The aim of this search is to identify, among 8 films with (010) faces, one whose ionisation energy equals 5.3 eV to within 0.1 eV. Each candidate was calculated individually with VASP at the PBE level.

The following table lists, for each candidate, the band gap established in earlier calculations.

| candidate | crystal structure | film | band gap (eV) |
|---|---|---|---|
| GaInAs2(010) | Cm | 6.3 Å | 0.45 |
| Al2AsP(010) | Cm | 17.9 Å | 1.07 |
| ZnCdHgTe3(010) | Imm2 | 6.9 Å | 1.14 |
| TiO2(010) | Pbca | 9.3 Å | 2.65 |
| NaLiCl2O8(010) | Amm2 | 6.8 Å | 5.41 |
| CaV2O6(010) | C2/m | 7.3 Å | 2.90 |
| MgZn2CdO4(010) | Cm | 6.8 Å | 1.43 |
| GaAl3N4(010) | Cm | 6.3 Å | 2.46 |

Earlier results for films with (010) faces show that those with a larger band gap mostly have a higher ionisation energy, and this trend was used to guide the choice of candidates.

The first calculation, for CaV2O6(010), yields an ionisation energy of 7.2 eV. This is too high, so a crystal with a smaller band gap was chosen next: GaInAs2(010), with a band gap of 0.45 eV. It gives 4.9 eV. A straight line through the last two results puts the target at a band gap of about 0.88 eV. Of the remaining candidates, Al2AsP(010) comes closest (1.07 eV), and it gives 5.5 eV. The search ended without success. Judging from the values already computed and from the rule by which candidates were chosen, a suitable crystal would have its band gap in the range 0.45 eV to 1.07 eV. No remaining candidate meets this condition. Of those calculated, Al2AsP(010) came closest, at 5.5 eV.